To find the biaxial strain in the (001) plane at which Al3InO6 (Cm) has a minimum direct gap of 3.50 eV (within 0.01 eV), I did a series of BLYP runs with SIESTA 5.4.2. For the geometries, I used structures that had been relaxed with PBEsol beforehand. I should mention that I'm limited to -1.6, -0.8, 0, +0.8 and +1.6 %, and runs at any other setting aren't possible.

A first calculation at −1.6 % came out at 3.56 eV.

The first run used a setting at one end of the range, and its result was too high. That leaves only the settings on one side, so I tried 0 % next, which gave 3.43 eV.

Fitting a straight line to the last two runs points to about −0.86 %. The run at −0.8 %, as close to that as the settings allow, gave 3.49 eV.

That falls within the tolerance, so no further runs were needed.